## Finding the thickness of a film with (10-10) faces that gives ZnS (wurtzite) the wanted band gap

The question here is what thickness of a film with (10-10) faces brings the band gap of ZnS (wurtzite) to 2.28 eV, to within 0.01 eV. Calculations with PBEsol in VASP answer it. The runs are limited to the following settings: 6.6, 9.8, 13.1 and 16.4 Å.

Run 1 at 16.4 Å comes out at 2.21 eV. First run: an extreme setting, and the value is too low. There is nothing further out in that direction, so the search moves the other way. 13.1 Å gives 2.24 eV.

The value is closer but not there yet, so 9.8 Å is next. It gives 2.28 eV. That is within the tolerance, so the search stops here.